This section describes a search among 14 crystals that contain lanthanum for one whose shear modulus equals 56.7 GPa, within 3.0 GPa. Each candidate is calculated individually with PET-OMAD-S in UPET.

The following table gives the mean nearest-neighbour distance of each candidate, taken from previous calculations.

| candidate | structure | mean nearest-neighbour distance (Å) |
|---|---|---|
| LaCu | CsCl type | 3.098 |
| La3InN | Pm-3m | 2.759 |
| SrLa3 | Cu3Au type | 3.754 |
| LaYV2O8 | I-4m2 | 1.823 |
| LaRu4As12 | Im-3 | 2.489 |
| LaPb3 | Cu3Au type | 3.468 |
| La4P3Te | Pm-3m | 3.054 |
| LaB2C2 | P4/mbm | 1.791 |
| LaNi2P2 | I4/mmm | 2.438 |
| BaLaSi4 | P2/m | 2.626 |
| LaTaO4 | C2/c | 1.989 |
| La6MgIn | P4/mmm | 3.510 |
| LaIr2 | cubic Laves | 2.864 |
| La6MgGa | P4/mmm | 3.428 |

Earlier results for crystals that contain lanthanum show that those with a larger mean nearest-neighbour distance mostly have a lower shear modulus. This relation is used to guide the choice of candidates.

LaB2C2 is taken as the first candidate. The calculated shear modulus is 106.5 GPa. As the result is too high, a candidate with a larger mean nearest-neighbour distance is taken next. For LaIr2 (2.864 Å), the calculation gives 55.2 GPa. This crystal meets the criterion, and no further candidates need to be examined.